At which biaxial strain in the (100) plane does the in-plane stress of HfPtSe4 (P2/m) come to -0.802 GPa, within 0.200 GPa? Calculations with PBE+D3(BJ), run in GPAW, are used to answer this. Runs can be performed at the following settings only: -1.6, -0.8, +0.8 and +1.6 %.

The first run is made at -1.6 %. Result: -1.832 GPa.

The value so far is too low. Since more stretching needs more tensile stress, +0.8 % was run next. It gave 0.914 GPa.

A linear estimate from the last two runs puts the target near -0.70 %. The closest setting available is -0.8 %, which gives -0.905 GPa.

This is within the tolerance of the target, and the search ends.